Search over share of Bi replaced by Sb for a target maximum zone-centre vibration frequency of LaBi (rock salt)

It is to be determined at which share of Bi replaced by Sb the maximum zone-centre vibration frequency of LaBi (rock salt) is 122.4 cm⁻¹, with a tolerance of 0.7 cm⁻¹. r2SCAN calculations in the unnamed code are used for this. For this question, results can be obtained at 0, 25, 50, 75 and 100 % only.

A first run was made at 25 %, giving 118.6 cm⁻¹.

The result is too low. Since one run does not show which way to go, a second run was made at 50 %, giving 122.2 cm⁻¹.

The result lies within the tolerance of the target, and no further runs are made. In total, two runs were required.